# Searching crystals that contain tungsten for a wanted formation energy

The goal is a formation energy of 0.29 eV/atom, within 0.04 eV/atom. The candidates are 16 crystals that contain tungsten. We calculate them one after the other with PBE+D3(BJ), using VASP. We already know the volume per atom of every candidate from earlier calculations:

| candidate | structure | volume per atom (Å³) |
|---|---|---|
| TaWS4 | P-3m1 | 18.106 |
| CrWO6 | Pm | 14.907 |
| WSeS | P3m1 | 18.589 |
| Nb3WSeS7 | P3m1 | 18.683 |
| ReW2SnS8 | P3m1 | 18.518 |
| ReWTeSe3 | Imm2 | 21.110 |
| WMoS2O2 | P-6m2 | 14.311 |
| NbW2MoSe8 | P3m1 | 20.122 |
| Hf2W2SeS7 | Pm | 19.438 |
| TaWMo2Te8 | Pm | 24.482 |
| W2Mo2Te3S5 | Cm | 20.804 |
| TaWMo2S8 | P3m1 | 17.675 |
| W2Sn2SeS7 | P3m1 | 19.878 |
| Re3WSe5S3 | Pm | 18.767 |
| WSe3 | P6/mmm | 32.005 |
| TaW2MoS8 | Pmm2 | 17.653 |

Earlier results for crystals that contain tungsten show a pattern. Those with a larger volume per atom mostly have a higher formation energy. This guides our choice.

The first candidate is NbW2MoSe8. The calculation gives −0.65 eV/atom. Too low. We move to a larger volume per atom and choose TaWMo2Te8, whose volume per atom is 24.482 Å³. The result is −0.24 eV/atom. We draw a straight line through the last two results. It points to a volume per atom of about 30.118 Å³. The closest remaining crystal is WSe3 (32.005 Å³). Its result is 0.27 eV/atom. This matches the target of 0.29 eV/atom. The search ends here.